Determination of the shear strain between [1-100] and [0001] that yields a prescribed mean nearest-neighbour distance in NbSbN2Cl2 (R3m)

The aim is a mean nearest-neighbour distance of 2.334 Å for NbSbN2Cl2 (R3m), with a tolerance of 0.001 Å. The required shear strain between [1-100] and [0001] is located by a series of optB88-vdW calculations in CP2K. The settings considered here are restricted to 0, +2.25, +4.5 and +6.75 %.

A first calculation at 0 % gives 2.352 Å.

The first calculation used the setting at one end of the range and gave a value above the target. The search was accordingly restricted to the remaining side, where +4.5 % yielded 2.341 Å.

A straight line through the last two runs reaches the target at about +7.4 %. The nearest available setting, +6.75 %, gives 2.334 Å.

This lies within the tolerance, and the search was concluded after three runs.

In the table below, the runs are reproduced in the order in which they were made.

| strain (%) | mean nearest-neighbour distance (Å) |
|---|---|
| 0 | 2.352 |
| 4.5 | 2.341 |
| 6.75 | 2.334 |